The transverse speed of sound of 11 crystals of four elements is calculated one by one with PET-MAD-S 1.6 in UPET until one comes to 3.578 km/s within 0.070 km/s. The candidates and their mean atomic masses, known in advance:

| candidate | structure | mean atomic mass (u) |
|---|---|---|
| Al2GaIn5Sb8 | Imm2 | 104.49 |
| Al2GaAsN2 | Cm | 37.77 |
| TaNb3As2P2 | Cm | 83.93 |
| Si5Ge5SnC | Pm | 52.86 |
| AlGa3In4N8 | P-4 | 50.47 |
| NbAuGeC | R3m | 93.63 |
| WMoPb2O8 | I-4 | 68.52 |
| LiAl2AgSe4 | I-4 | 60.58 |
| Ga3AsPN | Imm2 | 54.85 |
| TaWCN | Cm | 97.70 |
| Si4Ge4PbC | R3m | 62.21 |

Among crystals of four elements, a higher mean atomic mass has mostly gone with a lower transverse speed of sound in earlier results. The choice of the next candidate relies on this, within crystals of four elements only. Starting with Al2GaIn5Sb8, the calculated transverse speed of sound is 2.040 km/s. The next candidate, WMoPb2O8, has a lower mean atomic mass of 68.52 u and gives 1.739 km/s. WMoPb2O8 goes against the expected trend and lands further from the target. The mean atomic mass alone does not decide, and the search goes on. The next candidate, Al2GaAsN2, has a lower mean atomic mass of 37.77 u and gives 4.181 km/s. The last two results, joined by a straight line, point to a mean atomic mass of about 45.36 u. Of the remaining crystals, AlGa3In4N8 (50.47 u) is nearest, with 3.550 km/s. Target reached: AlGa3In4N8 gives 3.550 km/s, after four runs in total.